Density of Si3Ge3N8 (Pm) as a function of share of Si replaced by Sn

The aim was to find the share of Si replaced by Sn at which the density of Si3Ge3N8 (Pm) reached 4.721 g/cm³, within 0.060 g/cm³. This was answered with MACE-MPA-0 calculations in MACE 0.3.16. The set of settings was fixed in advance at 0, 33.3, 66.7 and 100 %, so runs could be made at these values only.

The search began at 0 %, which gave 4.242 g/cm³. After the first run at an extreme setting gave a value that was too low, the search was limited to settings on one side. The result for 33.3 % was 4.750 g/cm³. With this the target was reached within the tolerance. The search took two runs in total.